## Finding the pressure at which NbRuN2 (P4/mmm) reaches a wanted density

At which pressure does the density of NbRuN2 (P4/mmm) reach 8.858 g/cm³, within 0.020 g/cm³? We answer this with PBE calculations in the unnamed code. Runs can be performed at 0, 3, 6, 9 and 12 GPa, but not at any intermediate setting.

A first run at 6 GPa gives 9.017 g/cm³. Because pressure raises the density, a value that is too high points toward 3 GPa. That run gives 8.934 g/cm³.

By a linear estimate the target lies near 0.3 GPa. The nearest setting we can use is 0 GPa, which gives 8.849 g/cm³. The target is met at 0 GPa, with 8.849 g/cm³, after three runs.